Calculations with LDA in SIESTA are used to identify which of 11 crystals of four elements has an effective hole mass of 2.25 mₑ, within 0.09 mₑ. The candidates are treated one at a time. The minimum direct gap of each candidate is known from earlier calculations and is listed below.

| candidate | structure | minimum direct gap (eV) |
|---|---|---|
| Cd4Pb2SeS5 | P3m1 | 1.240 |
| Ca2TaBiO6 | I4/m | 2.460 |
| Ga3In3WO12 | R3 | 2.414 |
| Al5Sb2As2P | R3m | 0.598 |
| Mg4HfSiO8 | F-43m | 4.467 |
| Zn2Al3InO8 | R-3m | 3.189 |
| ScAl2GaN4 | Cm | 3.524 |
| Mg5HgTe3S3 | P3m1 | 0.421 |
| B3AsPN | P3m1 | 0.410 |
| CaZr2PbO6 | I-42m | 3.314 |
| ZrPbSeO2 | P4/mmm | 1.071 |

Earlier results for crystals of four elements show that those with a larger minimum direct gap mostly have a larger effective hole mass. This guides the choice of candidates.

Starting with Ca2TaBiO6, the calculation gives an effective hole mass of 0.49 mₑ. With the value too low, Mg4HfSiO8 is chosen next for its larger minimum direct gap of 4.467 eV. Its result is 2.47 mₑ. With the value too high, ScAl2GaN4 is chosen next for its smaller minimum direct gap of 3.524 eV. Its result is 2.21 mₑ. This crystal is therefore the one sought, and the search ends.